This part looks for the strain along [11-20] under uniaxial stress that gives ZnS (P6_3mc) a volume per atom of 20.460 Å³, within 0.030 Å³. All runs use PET-OMat-S in UPET. The settings we can compute are limited to -3, -1.5, 0, +1.5 and +3 %.

We start at 0 %, which gives 20.208 Å³. So far the result is too low. We know that stretching a crystal usually gives it more volume, and that points the search toward +1.5 %. The run with +1.5 % gave 20.343 Å³. Drawing a straight line through the last two results puts the target at about +2.8 %. We run at +3 %, the closest setting available, and get 20.462 Å³. This is close enough to the target of 20.460 Å³, and the search ends after three runs.